I was looking for one among 14 crystals of three elements with a mean nearest-neighbour distance of 3.0488 Å, to within 0.0400 Å. Each candidate was calculated in turn in VASP using r2SCAN. For every candidate the mean atomic mass was already available, as listed below.

```
candidate	mean atomic mass (u)
TiSiO4 (Cmmm)	23.3
NaHgSb (P6_3/mmc)	115.1
MgCd5Te6 (C2/m)	112.7
GeSn3Se4 (P4/mmm)	93.1
ScAlAs2 (P4/mmm)	55.4
AlGa3Ru2 (C2)	73.0
LiGa2Ag (Heusler)	63.6
Ge2PbTe3 (Immm)	122.5
Mg3GaAs (Pm-3m)	43.5
Hg5Se2S3 (I-4m2)	125.7
Sr2AuP (Cmcm)	100.8
CsAsO2 (Pbcm)	60.0
Ge2TeSe (R3m)	88.0
AgSbTe2 (P4_2/mmc)	121.2
```

Among crystals of three elements, earlier results showed mean atomic mass and mean nearest-neighbour distance mostly rising together: a higher mean atomic mass usually meant a larger mean nearest-neighbour distance. This guided the choice.

My first pick was Ge2TeSe, with a result of 2.7236 Å.

That was too low, so I took a crystal with a higher mean atomic mass next: NaHgSb, with a mean atomic mass of 115.1 u. It gave 3.0241 Å.

That matched the target of 3.0488 Å within the tolerance, which made this crystal the answer.